Task: find the biaxial strain in the (001) plane at which the density of KLiNb2O6 (C2) reaches 3.88 g/cm³, within 0.01 g/cm³. Calculations with r2SCAN in VASP 6.6.1 answer this. The available settings are 0, +0.8, +1.6 and +2.4 %, and nothing in between can be run.

A first calculation at +1.6 % returns 3.81 g/cm³. The value so far is too low. Since stretching a crystal usually lowers its density, the next setting is +0.8 %. It gives 3.86 g/cm³. That step moved toward the target, not far enough. A run at 0 % yields 3.93 g/cm³. Between 0 % and +0.8 %, two neighbouring settings, the result passes 3.88 g/cm³. Neither is close enough. +0.8 % is nearest, with 3.86 g/cm³. By a straight line, the target would be reached at about +0.57 %.